A crystal with a defect formation energy of 10.772 eV, within a tolerance of 0.400 eV, is sought among 14 germanium vacancies. Calculations are performed one crystal at a time, with PET-OMat-S in UPET.

For each candidate, the outward shift of the neighbours has been obtained in earlier calculations. These values are listed here.

| candidate | crystal structure | defect | mean outward shift of neighbours (Å) |
|---|---|---|---|
| Si3Ge | Cm | Ge vacancy (site 3 of 3), cell of 23 atoms | -0.13 |
| Si3Ge2Sn | P3m1 | Ge vacancy (site 1 of 2), cell of 23 atoms | -0.18 |
| GeO2 | I4_1/amd | Ge vacancy, cell of 29 atoms | 0.17 |
| Ge3N4 | Fd-3m | Ge vacancy (6-fold site), cell of 27 atoms | 0.14 |
| CaRu2Ge2 | I4/mmm | Ge vacancy, cell of 24 atoms | -0.22 |
| Si3Ge3SnC | R3m | Ge vacancy (site 1 of 3), cell of 31 atoms | -0.28 |
| Si5GeSn2 | Cmm2 | Ge vacancy, cell of 31 atoms | -0.31 |
| SiGe6Sn5 | P31m | Ge vacancy (site 3 of 3), cell of 35 atoms | -0.29 |
| Hf2Ge | I4/mcm | Ge vacancy, −2% biaxial strain in the (001) plane, cell of 23 atoms | -0.04 |
| MgZnGeO4 | I2_12_12_1 | Ge vacancy, cell of 27 atoms | 0.19 |
| Ge2Sn | P3m1 | Ge vacancy (next to 4 Ge), cell of 23 atoms | -0.59 |
| Si3Ge4Sn | P-43m | Ge vacancy, cell of 31 atoms | -0.46 |
| Ge11Pb | P3m1 | Ge vacancy (site 3 of 11), cell of 47 atoms | -0.62 |
| SiGe11 | P3m1 | Ge vacancy (site 4 of 11), cell of 35 atoms | -0.30 |

Earlier results for germanium vacancies show that those with a larger outward shift of the neighbours mostly have a higher defect formation energy. This is used to guide the choice of candidates.

The Ge vacancy in Si3Ge was calculated first and yielded 3.494 eV.

To bring the value up, the next pick had a larger outward shift of the neighbours. It was the Ge vacancy in MgZnGeO4, whose outward shift of the neighbours was 0.19 Å, and the result was 11.158 eV.

With this result inside the tolerance, the search among the crystals was concluded after two runs.